Goal: find the pressure at which the lattice parameter a of Sr2PtTeO6 (I4/m) reaches 5.6532 Å, within 0.0040 Å. Calculations with PBEsol in CP2K are used to answer this. Runs can be done at 0, 2, 4 and 6 GPa only.

The search starts at 0 GPa, which gives 5.7353 Å.

Because pressure usually shortens the lattice parameters, a value that is too high means stepping toward 4 GPa. Result: 5.6789 Å.

A straight line through the last two runs reaches the target near 5.8 GPa. The nearest available setting is 6 GPa, which gives 5.6533 Å.

Close enough to 5.6532 Å. Done after three runs.

Runs so far, in chronological order:

| pressure (GPa) | a (Å) |
|---|---|
| 0 | 5.7353 |
| 4 | 5.6789 |
| 6 | 5.6533 |